Aim: the share of O replaced by Se that brings the band gap of CaO (rock salt) to 1.75 eV, within 0.01 eV. Method: LDA in Quantum ESPRESSO 7.5. The set of settings I can compute is fixed to 0, 25, 50, 75 and 100 %, and no other setting can be checked.

I start at 100 %. The result is 1.71 eV. Because the starting setting was already at the edge of the range and its result was too low, the search can only move in one direction. I take 75 % and obtain 1.78 eV. The search ends without a match. Neighbouring settings 75 % and 100 % bracket the target of 1.75 eV, yet both results stay outside the tolerance. I record 75 % as the closest, with 1.78 eV, and note that linear interpolation puts the target at about 86 %.